Target: a volume per atom of 18.6 Å³, within 0.4 Å³. Candidates: 9 crystals of space group P-43m that contain phosphorus. Each is calculated in turn with PET-OMAD-S in UPET. The mean atomic mass of each candidate is already known:

| candidate | mean atomic mass (u) |
|---|---|
| AlGa3P4 | 45.01 |
| Li4Zn4PN3 | 30.19 |
| AlB3P4 | 22.91 |
| Al4P3N | 26.86 |
| AlIn3P4 | 61.92 |
| Ga4Sb3P | 84.39 |
| In3BP4 | 59.90 |
| Al3BP4 | 26.96 |
| Ga3BP4 | 42.98 |

Among crystals of space group P-43m that contain phosphorus, a higher mean atomic mass has mostly gone with a larger volume per atom in earlier results. The choice follows this trend.

1. The search starts with AlB3P4, which gives 13.7 Å³.
2. Below the target. Ga3BP4 has a higher mean atomic mass, 42.98 u, and gives 17.6 Å³.
3. The last two results, joined by a straight line, reach the target at a mean atomic mass of about 48.13 u. Of those left, AlGa3P4 (45.01 u) is closest. It gives 20.2 Å³.

The search stops here. Judging by the results and the rule that guided the search, a crystal with 18.6 Å³ should have a mean atomic mass from 42.98 u to 45.01 u. No candidate still untried has a mean atomic mass in that window. The closest was Ga3BP4, with 17.6 Å³.